# Finding a target volume per atom in crystals that contain boron

Which of 17 crystals that contain boron has a volume per atom of 14.3 Å³, within 0.7 Å³? We calculate the volume per atom one candidate at a time with LDA in VASP. The table lists the known mean atomic mass of every candidate.

<table>
<tr><th>candidate</th><th>structure</th><th>mean atomic mass (u)</th></tr>
<tr><td>ZrVB2</td><td>P4/mmm</td><td>40.9</td></tr>
<tr><td>B6AsN5</td><td>P-62m</td><td>17.5</td></tr>
<tr><td>InBSb2</td><td>R3m</td><td>92.3</td></tr>
<tr><td>ScBN2</td><td>R-3m</td><td>20.9</td></tr>
<tr><td>InBN2</td><td>P3m1</td><td>38.4</td></tr>
<tr><td>Al3B5N8</td><td>Pmm2</td><td>15.4</td></tr>
<tr><td>B4SbAs3</td><td>Cm</td><td>48.7</td></tr>
<tr><td>Ga2InBSb4</td><td>P3m1</td><td>94.0</td></tr>
<tr><td>NbWB2</td><td>Amm2</td><td>74.6</td></tr>
<tr><td>Ta3AlB2</td><td>P-3m1</td><td>98.6</td></tr>
<tr><td>B2SbAs</td><td>P-4m2</td><td>54.6</td></tr>
<tr><td>Ru3OsB8</td><td>Amm2</td><td>48.3</td></tr>
<tr><td>AlBAsN</td><td>P3m1</td><td>31.7</td></tr>
<tr><td>AlRe2B2</td><td>Cmmm</td><td>84.2</td></tr>
<tr><td>MnFe2CoB2</td><td>Fmm2</td><td>41.2</td></tr>
<tr><td>LaYB8C4</td><td>I4/mmm</td><td>25.9</td></tr>
<tr><td>Fe5Co3B4</td><td>Cm</td><td>41.6</td></tr>
</table>

Among crystals that contain boron, mean atomic mass and volume per atom mostly rise together: a higher mean atomic mass tends to mean a larger volume per atom. This guides our choice. We start with ScBN2, which gives 8.1 Å³. The value is below the target. We move to a higher mean atomic mass and try B2SbAs (54.6 u), which gives 15.4 Å³. Fitting a straight line to the last two results points to about 49.5 u in mean atomic mass. Among those left, B4SbAs3 is nearest with 48.7 u. Its result is 14.4 Å³. This crystal is the one we were looking for.